The aim is to find the biaxial strain in the (010) plane that brings the volume per atom of GeSn (Imm2) to 28.572 Å³, with a tolerance of 0.050 Å³. Runs were done with PET-OMAD-S in UPET. Calculations can be carried out at -1, 0, +1 and +2 % only.

A first calculation was made at +2 %, giving 29.248 Å³. The value so far is too high. Since stretching a crystal usually gives it more volume, the next run uses +1 %, which gives 28.884 Å³. The linear estimate based on the last two points is about +0.1 %. Since 0 % is the nearest setting that can be used, it was run next and yields 28.538 Å³. The target of 28.572 Å³ is thus met within tolerance, and the search stops here.